The maximum zone-centre phonon frequency without LO shift of PtSnS4 (P2/m) is to be brought to 340 cm⁻¹, within 1 cm⁻¹, by a suitable choice of pressure. The calculations use PET-OMat-S+D3(BJ) in UPET. Calculations can be run only at the settings 0, 1, 2 and 4 GPa, so the answer has to be taken from among these values.

Starting at 0 GPa, the calculation gives 337 cm⁻¹. A result below the target from the first run, made at an extreme setting, leaves only one side of the range to explore. The search therefore moves to 2 GPa, where the value is 343 cm⁻¹. Following a straight line through the last two runs, the target lies near 1.0 GPa. The next run uses 1 GPa, the nearest setting, and gives 340 cm⁻¹. With 340 cm⁻¹ at 1 GPa, the target is reached. In total, three runs were made.